A crystal with a given density of states near the Fermi level among crystals of space group P-6m2 that contain nitrogen

Which of 11 crystals of space group P-6m2 that contain nitrogen has a density of states near the Fermi level of 0.25 states/eV per atom, within 0.02 states/eV per atom? The density of states near the Fermi level is calculated with WC in FLEUR MaX-R8.1, one candidate at a time. All calculations start from structures that had been relaxed with r2SCAN. Known values of the mean atomic mass for the candidates are listed here.

```
candidate,mean atomic mass (u)
Ta4VN5,84.5
Zr3W2N5,71.1
W2Mo3N5,72.6
Zr2Ta2VN5,66.5
NbVN2,43.0
Ti4ZnPbN2,61.5
Nb2W3C2N3,80.3
HfMoN2,75.6
TaNbN2,75.5
TiNbN2,42.2
NbCrN2,43.2
```

For crystals of space group P-6m2 that contain nitrogen, earlier results link mean atomic mass and density of states near the Fermi level: where the mean atomic mass is higher, the density of states near the Fermi level is mostly lower. This trend guides the choice.

We start with Zr2Ta2VN5 and obtain 0.41 states/eV per atom.

Too high, so we move to a higher mean atomic mass. For HfMoN2, with 75.6 u, the result is 0.43 states/eV per atom.

The step to HfMoN2 went the wrong way, contrary to the rule of thumb. The mean atomic mass is only part of the picture. Since the result is above the target, I moved to a higher mean atomic mass and took Ta4VN5 (84.5 u), which gave 0.07 states/eV per atom.

From a straight line through the two latest results, the target lies at a mean atomic mass of roughly 80.0 u. We take Nb2W3C2N3, with 80.3 u, and obtain 0.27 states/eV per atom.

Nb2W3C2N3 reaches the target, at 0.27 states/eV per atom, after four runs in total.